Which of 12 crystals of space group P4mm has a density of 8.401 g/cm³, within 0.400 g/cm³? The density is calculated for one candidate at a time with PBEsol in the unnamed code.

Known values of mean atomic mass for the candidates are as follows.

```
candidate  mean atomic mass (u)
LaPt3Si                   150.4
SrFe3                      63.8
BaTiO3                     46.6
Ti5Al11                    33.5
BiS                       120.5
Al3Cu                      36.1
HgTe                      164.1
BaSi3                      55.4
SrZrO3                     45.4
SnSe                       98.8
PbS                       119.6
CoW3                      152.6
```

Earlier results for crystals of space group P4mm show that those with a higher mean atomic mass mostly have a higher density, which guides the choice of candidates.

1. The first candidate, SrZrO3, gives a density of 5.317 g/cm³.
2. Too low, so the search turns to a higher mean atomic mass, choosing SnSe (98.8 u), which gives 6.248 g/cm³.
3. Since the value is too low, BiS follows, with its higher mean atomic mass of 120.5 u. The result is 9.165 g/cm³.
4. A straight line through the last two results puts the target at a mean atomic mass of about 114.8 u. Of those left, PbS comes nearest (119.6 u) and gives 8.666 g/cm³.

This crystal is therefore the one sought, and the search ends.